### Which strain along [010] under uniaxial stress brings the mean nearest-neighbour distance of TiWSi2 (Pmc2_1) to its target value

For TiWSi2 (Pmc2_1) we set out to find the strain along [010] under uniaxial stress at which its mean nearest-neighbour distance reaches 2.470 Å, within 0.001 Å, by calculation with r2SCAN in VASP. Only the settings -1.5, -0.75, 0, +0.75 and +1.5 % were available for runs, and no values between them have been computed.

Our starting point was 0 %, where the calculation gave 2.481 Å. Since stretching a crystal usually moves its atoms apart, and the value found so far was too high, the search shifted to -1.5 %, where the result was 2.468 Å. Since the results at -1.5 % and 0 % bracket the target, the next run was placed at -0.75 %, in between, and gave 2.474 Å. The settings -1.5 % and -0.75 % are neighbours, and the target of 2.470 Å lies between their results, yet both miss it by more than the tolerance allows. The closest result came from -1.5 %, at 2.468 Å, and a linear interpolation suggests the target would be reached at about -1.25 %.